Exercise: find the share of Te replaced by S for which the formation energy of Cd4Te3Se (Amm2) equals -0.41 eV/atom to within 0.01 eV/atom. We use PBEsol, as implemented in VASP. Only the settings 0, 33.3, 66.7 and 100 % are available for the calculations.

Step 1: run at 66.7 %. The value is -0.51 eV/atom.

The result is below the target. To learn which way the value moves, we run at 0 %. This gives -0.41 eV/atom. The value matches the target within the tolerance. The search is complete after two runs.